Adjusting strain along [010] under uniaxial stress to reach a set density for TaMo3S8 (Imm2)

For TaMo3S8 (Imm2), the strain along [010] under uniaxial stress that gives a density of 5.67 g/cm³, within 0.01 g/cm³, is sought here with PBE+D3(BJ) in VASP 6.6.1. Calculations can be carried out only at the following settings: -1, -0.5, 0, +0.5 and +1 %.

Starting at 0 %, the result is 5.71 g/cm³. At this stage the value is too high. Given that stretching a crystal usually lowers its density, +0.5 % is the setting to try next, and it gives 5.69 g/cm³. Drawing a straight line through the last two results points to about +1.00 %. At +1 %, the nearest setting available, the result is 5.66 g/cm³. The search is complete, since this value is within the tolerance.